Candidates from crystals of space group P-3m1 that contain antimony with a target longitudinal speed of sound

The aim is to find, among 10 crystals of space group P-3m1 that contain antimony, one with a longitudinal speed of sound of 4.17 km/s, within 0.04 km/s. Candidates are calculated one by one with PET-OMAD-S in UPET 0.3.1. Known values of mean atomic mass for the candidates:

\begin{tabular}{lr}
\hline
candidate & mean atomic mass (u) \\
\hline
NiCuSb2 & 91.4 \\
In6Sb5P & 110.7 \\
SrCd2Sb2 & 111.2 \\
CuPdSb2 & 103.4 \\
CaMg2Sb2 & 66.4 \\
CaCd2Sb2 & 101.7 \\
SrMg2Sb2 & 76.0 \\
CuPtSb2 & 125.5 \\
BaCd2Sb2 & 121.1 \\
Mg3Sb2 & 63.3 \\
\hline
\end{tabular}

Among crystals of space group P-3m1 that contain antimony, a higher mean atomic mass mostly goes with a lower longitudinal speed of sound, according to earlier results. The search uses this. Starting with CaCd2Sb2 gives a longitudinal speed of sound of 3.35 km/s. Too low. The next choice is Mg3Sb2, whose mean atomic mass is lower at 63.3 u. It yields 4.16 km/s. It matches the target of 4.17 km/s. Search complete after two runs.